Films with (110) faces: picking a crystal with the desired electron affinity

Among 11 films with (110) faces, I looked for one with an electron affinity of 3.17 eV to within 0.07 eV, running PBEsol+D3(BJ) in GPAW on one candidate after the other. All geometries come from an earlier relaxation with PBEsol.

The band gap of each candidate is already known from earlier calculations:

```
candidate        crystal structure                     film  band gap (eV)
MgSiAs2(110)                 I-42d                    6.3 Å          0.374
AlAs(110)                        –  14 Å, As at the surface          0.741
Al7Sb2As5(110)                   –  14 Å, Sb at the surface          0.201
CaGeN2(110)                  I-42d                    3.8 Å          1.663
InCuSe2(110)                 I-42d                    8.2 Å          0.656
ZnS(110)               zinc blende                   17.0 Å          2.256
Cd2As2SeO6(110)                  –  11 Å, Se at the surface          1.594
LiZnP(110)                       –   8 Å, Li at the surface          1.276
Be3Te2O(110)                     –   12 Å, O at the surface          0.677
MgCdSe2(110)                Pmn2_1                    7.6 Å          1.040
AlN(110)               zinc blende                    7.7 Å          2.337
```

Earlier results for films with (110) faces show that those with a larger band gap mostly have a smaller electron affinity. That guides the choice of the next candidate.

1. I started with Be3Te2O(110) and got an electron affinity of 3.55 eV.
2. That is too high, so the next pick has a larger band gap: MgCdSe2(110), with 1.040 eV. It gives 4.49 eV.
3. The result for MgCdSe2(110) moved away from the target, against the rule of thumb, so the band gap is not all that matters here. The search goes on. To bring the value down, the next candidate has a larger band gap: ZnS(110) (2.256 eV). The result is 3.78 eV.
4. Too high. The next candidate is AlN(110), whose band gap is larger at 2.337 eV, and it gives 3.20 eV.

That matches the target within the tolerance, so the search stops with this crystal.